### Choice of biaxial strain in the (100) plane for a required volume per atom in YScIn2N4 (Cm)

We need the biaxial strain in the (100) plane that brings the volume per atom of YScIn2N4 (Cm) to 13.28 Å³, within 0.04 Å³. Runs are made with r2SCAN in VASP 6.6.1. Runs are possible at -2, -1, 0, +1 and +2 % only.

Run 1 at -1 % gives 12.70 Å³. It is known that stretching a crystal usually gives it more volume. The value is too low, so 0 % is the next setting. It gives 12.89 Å³. A linear estimate puts the target near +2.1 %. The run at +2 %, the nearest available, gives 13.27 Å³. This falls within the tolerance, and the search is done.